Objective: find the share of N replaced by C at which the mean nearest-neighbour distance of TaNbVN3 (P-6) reaches 2.052 Å, within 0.003 Å. Method: PBEsol calculations in VASP. Runs are available only at the following settings: 0, 33.3, 66.7, 83.3 and 100 %.

A first calculation at 100 % returns 2.095 Å.
Result of the first run, made at an extreme setting: too high. This leaves settings on one side only. 66.7 % is run next and gives 2.069 Å.
The last two runs, joined by a straight line, give an estimate of about 45 %. The next run is at 33.3 %, the nearest setting available, and gives 2.053 Å.
This is within tolerance of the target, and the search ends.